We now ask at which share of V replaced by Hf the lattice parameter b of VSiGe (F222) reaches 8.317 Å, to within 0.030 Å, and we answer this with calculations using PBEsol in VASP 6.6.1. The calculations, however, can be carried out only at 0, 25, 50, 75 and 100 %, so any answer has to come from among these settings.

The search opens with a run at 75 %, which gives 8.533 Å.

That lies above the target. With only one run we do not yet know which way to move, so we add a run at 50 %, which yields 8.439 Å.

A straight line through the last two runs reaches the target at about 18 %. The nearest available setting is 25 %, which gives 8.307 Å.

That falls within the tolerance, so no further runs are needed, and the search is complete after three runs.